The aim is to find which of 12 crystals of space group R3 has a band gap of 3.091 eV, within 0.100 eV. The band gap is calculated for one candidate at a time with PBEsol in SIESTA. The calculations used crystal structures that had been relaxed beforehand with PBE.

The mean atomic mass is already known for each candidate and is listed in the table below.

| candidate | mean atomic mass (u) |
|---|---|
| NaLiNbSbO6 | 34 |
| NaLiNb2O6 | 31 |
| Mg2Zn2Ge3SnO12 | 35 |
| Hf3Si3N8 | 52 |
| LuAl2GaO6 | 39 |
| Co3Ni3RuGe | 66 |
| Al5GaN6 | 24 |
| Co3RuSi3Ge | 54 |
| Zr3Si3N8 | 34 |
| Ta3Co3RuGe | 112 |
| Si3C3N8 | 17 |
| TaV2MoO6 | 47 |

Earlier results for crystals of space group R3 show that those with a higher mean atomic mass mostly have a smaller band gap. This was used to guide the choice of the next candidate.

1. For the first candidate, Zr3Si3N8, the result is 2.325 eV.
2. Because this is too low, we move to a lower mean atomic mass and calculate Al5GaN6, whose mean atomic mass is 24 u. This gives 3.665 eV.
3. A straight line through the last two results suggests a mean atomic mass near 28 u. Of those remaining, NaLiNb2O6 (31 u) is closest, and it gives 3.130 eV.

This crystal meets the target within the tolerance, which ended the search after three runs.